### Setting the share of Re replaced by Os for a target lattice parameter c in Re (hcp)

For Re (hcp), the goal is a lattice parameter c of 4.42 Å, with a tolerance of 0.01 Å. The setting to vary is the share of Re replaced by Os, and each run is a PBEsol calculation in Quantum ESPRESSO. The available runs cover 0, 12.5, 50, 87.5 and 100 % and nothing in between.

A first run at 87.5 % returns 4.31 Å.

This falls short of the target, but with only one result the direction is unclear. A second run at 50 % gives 4.35 Å.

Since the last step helped but fell short, the next run is at 12.5 %, further in the same direction. It returns 4.42 Å.

With the target reached within the tolerance, no further runs are needed. In total the search took three runs.